MACE-MPA-0 calculations in MACE are used to identify, among 11 crystals that contain lanthanum, a crystal whose elastic constant C13 equals 74.3 GPa within 2.0 GPa. One candidate is calculated at a time. The mean nearest-neighbour distance of each candidate, as known from earlier calculations, is listed in the following table.

```
candidate           mean nearest-neighbour distance (Å)
La2MgPb (P6_3/mmc)                                3.041
LaAg3Si2 (P6/mmm)                                 2.803
NaLaPb2O6 (P4/mmm)                                2.292
La2GaCu (P4/mmm)                                  3.193
LaAl3Ag2 (P6/mmm)                                 2.818
La2ScInO6 (P4/mmm)                                2.215
LaMgNO (P4/mmm)                                   2.339
LaGdO3 (P3m1)                                     2.365
LaYTe3 (P3m1)                                     3.155
La2LuScO6 (P3m1)                                  2.236
La2ZnGaNi8 (P-6m2)                                2.532
```

For crystals that contain lanthanum, it is known from earlier results that the elastic constant C13 is mostly lower where the mean nearest-neighbour distance is larger. This relation is applied when candidates are chosen.

A value of 29.6 GPa is obtained for La2MgPb, the first candidate. A smaller mean nearest-neighbour distance is sought next because the value is too low, and La2ScInO6, with a mean nearest-neighbour distance of 2.215 Å, gives 79.5 GPa. Taking a straight line through the preceding two results, a mean nearest-neighbour distance near 2.301 Å is predicted. Among the remaining crystals, NaLaPb2O6 (2.292 Å) is nearest and yields 75.6 GPa. The target of 74.3 GPa is thus met by this crystal, and no further candidates were examined.